**AlIn2N3 (P-3m1): determination of the strain along [0001] under uniaxial stress that yields a target mean nearest-neighbour distance**

This section describes a search for the strain along [0001] under uniaxial stress that brings the mean nearest-neighbour distance of AlIn2N3 (P-3m1) to 2.211 Å, with a tolerance of 0.001 Å. All runs use PBEsol in Quantum ESPRESSO. Runs are restricted to the settings -2.4, -1.2, 0, +1.2 and +2.4 %.

Starting at 0 %, the first result is 2.201 Å.

Because stretching a crystal usually moves its atoms apart and the current value is too low, +2.4 % is chosen for the next run. It yields 2.211 Å.

The search therefore ends, the target of 2.211 Å having been reached within the tolerance after two runs.